### Exercise: choosing among crystals of two elements by bulk modulus

Find, among 14 crystals of two elements, one with a bulk modulus of 105.08 GPa within 5.00 GPa. Each candidate is calculated in turn with PET-OMat-S in UPET. Start from volume per atom, known for each candidate from earlier calculations.

<table>
<tr><th>candidate</th><th>volume per atom (Å³)</th></tr>
<tr><td>MoTe2 (Pa-3)</td><td>25.474</td></tr>
<tr><td>MoSi2 (P6_222)</td><td>13.534</td></tr>
<tr><td>AgMo3 (Pm-3n)</td><td>16.024</td></tr>
<tr><td>AcLa (P4/mmm)</td><td>40.938</td></tr>
<tr><td>CuPd3 (Cu3Au type)</td><td>14.505</td></tr>
<tr><td>Nb2N3 (P-3m1)</td><td>10.682</td></tr>
<tr><td>MnZn6 (Cmmm)</td><td>15.332</td></tr>
<tr><td>MnPd4 (I4/mmm)</td><td>15.106</td></tr>
<tr><td>V3Mn (Cmmm)</td><td>12.660</td></tr>
<tr><td>Mn3Fe5 (Im-3m)</td><td>11.176</td></tr>
<tr><td>AlCu3 (Cu3Au type)</td><td>12.414</td></tr>
<tr><td>Cu3Bi (Pmmn)</td><td>16.358</td></tr>
<tr><td>Cu3Ru (Cu3Au type)</td><td>12.521</td></tr>
<tr><td>Al2Pt (I4/mcm)</td><td>16.395</td></tr>
</table>

For crystals of two elements, earlier results show that those with a larger volume per atom mostly have a lower bulk modulus, so the choice follows volume per atom. The search begins with CuPd3, giving 163.77 GPa. This is too high, so a crystal with a larger volume per atom comes next: Al2Pt, with a volume per atom of 16.395 Å³. It gives 138.24 GPa. To bring the value down, we choose a larger volume per atom. MoTe2 has 25.474 Å³ and gives 73.88 GPa. Solution. To reach 105.08 GPa, the wanted crystal would need a volume per atom between 16.395 Å³ and 25.474 Å³, as follows from the results and the search rule. No untried candidate falls in this interval, and the search closes here. The closest value obtained was 73.88 GPa, for MoTe2.